Among 12 crystals that contain tin, we look for one with a volume per atom of 16.40 Å³, to within 0.60 Å³. Candidates are calculated one after another with PBE in CP2K 2026.2.

The table below lists the mean atomic mass of every candidate, known beforehand.

```
candidate            mean atomic mass (u)
SnO2 (P6_3/mmc)                        50
Ta2GeSnC2 (P3m1)                       96
Si3GeSn2 (I-4m2)                       66
NaSn2BiO6 (C2/m)                       57
Si5Ge5SnC (Cm)                         53
GeSn (R-3m)                            96
Ba3ZrSn2O9 (P4/mmm)                    59
Sr3Ti2SnO9 (Cmmm)                      41
Y2GaSn2Sb (Amm2)                      101
TiWSnTe6 (Cm)                         124
Sn4TeSe3 (Pm-3m)                      105
ZnCdSn2O4 (Amm2)                       60
```

Guide for the search: in earlier results for crystals that contain tin, a higher mean atomic mass mostly came with a larger volume per atom.

We start with Ba3ZrSn2O9 and obtain 15.13 Å³. The value falls short of the target. A crystal with a higher mean atomic mass is next, ZnCdSn2O4 with 60 u, and it gives 16.25 Å³. This crystal is the one sought, and the search ends.